This section describes how I searched for the pressure at which the lattice parameter c of In3Cu2Ag5 (Pm) equals 9.2732 Å within 0.0090 Å, with calculations at the WC level in SIESTA 5.4.2. Only 0, 1.5, 3 and 6 GPa can be used as settings.

Starting at 0 GPa, I obtain 9.3269 Å. The value so far is too high. Since pressure usually shortens the lattice parameters, I moved to 3 GPa, which gave 9.2301 Å. A straight line through the last two runs reaches the target at about 1.7 GPa. The nearest available setting is 1.5 GPa, which gives 9.2783 Å. The value is within the tolerance, so the search was complete after three runs.

For reference, all of these runs are collected in the following table in the order I made them.

\begin{tabular}{lr}
\hline
pressure (GPa) & c (Å) \\
\hline
0 & 9.3269 \\
3 & 9.2301 \\
1.5 & 9.2783 \\
\hline
\end{tabular}